The goal is to find, among 10 crystals of two elements, one with a density of 3.335 g/cm³ to within 0.600 g/cm³. We compute the density candidate by candidate, using PBEsol in VASP. What we have to start with is the mean atomic mass of each one:

```
candidate   structure  mean atomic mass (u)
Mg3Zn        P6_3/mmc                 34.57
Ta4W3             R3m                182.19
BeF2           P3_121                 15.67
TeO2       P2_12_12_1                 53.20
SbS2             C2/c                 61.96
AgMo             Cmme                101.91
Ga4C3            R-3m                 44.99
Al3Ga            Cmmm                 37.67
NbAu7           Im-3m                183.96
SnSb           P4/mmm                120.23
```

We can lean on earlier results here. For crystals of two elements, a higher mean atomic mass mostly comes with a higher density.

The first candidate is SnSb, and it gives 7.056 g/cm³. That is too high, so a crystal with a lower mean atomic mass comes next: SbS2, with a mean atomic mass of 61.96 u. It gives 4.442 g/cm³. Taking a straight line through the last two results, the target lands at a mean atomic mass near 37.28 u, so we try Al3Ga, at 37.67 u, and get 3.818 g/cm³. So the search is over, since this crystal is the one being looked for.